### Finding a specified Young's modulus among crystals of space group Pmn2_1 that contain sulfur

We look for a crystal among 9 crystals of space group Pmn2_1 that contain sulfur whose Young's modulus is 63.8 GPa, to within 4.0 GPa. Each candidate is calculated separately with SevenNet-l3i5, using SevenNet.

The table below lists the formation energy of each candidate, known from earlier calculations.

| candidate | formation energy (eV/atom) |
|---|---|
| Mg2GaAgS4 | -0.97 |
| GaAgHg2S4 | -0.33 |
| ZnAg2SiS4 | -0.49 |
| Zn2GaAgS4 | -0.65 |
| Zr2SO3 | -2.65 |
| CuAgAs2S2 | -0.12 |
| MnCdS2 | -0.60 |
| PbSO4 | -1.45 |
| Ca2Zr2SO5 | -2.95 |

Among crystals of space group Pmn2_1 that contain sulfur, a higher formation energy mostly goes with a lower Young's modulus, as earlier results show. We use this to choose which candidate to calculate.

We start with GaAgHg2S4 and obtain a Young's modulus of 43.4 GPa.

That is too low, so a crystal with a lower formation energy is next: Zn2GaAgS4, with a formation energy of -0.65 eV/atom. It gives 61.4 GPa.

This crystal is therefore the one we were looking for, and the search ends after two runs.